## Which pressure gives VFeSb (half-Heusler) the lattice thermal conductivity at 300 K we want?

I want the lattice thermal conductivity at 300 K of VFeSb (half-Heusler) to come to 24.94 W/(m K), within 0.40 W/(m K), and I search for the pressure that achieves this with PET-MAD-S 1.6 calculations in UPET 0.3.1. For this exercise, runs are possible at 0, 2, 4, 6 and 8 GPa only.

I begin with 2 GPa, which yields 19.69 W/(m K). Too low, but from one point I do not know which way to move. A second run at 6 GPa gives 23.24 W/(m K). According to a linear estimate from the last two runs, about 7.9 GPa should hit the target. The nearest available choice is 8 GPa. It yields 24.83 W/(m K). This is close enough. The answer is 8 GPa, with 24.83 W/(m K).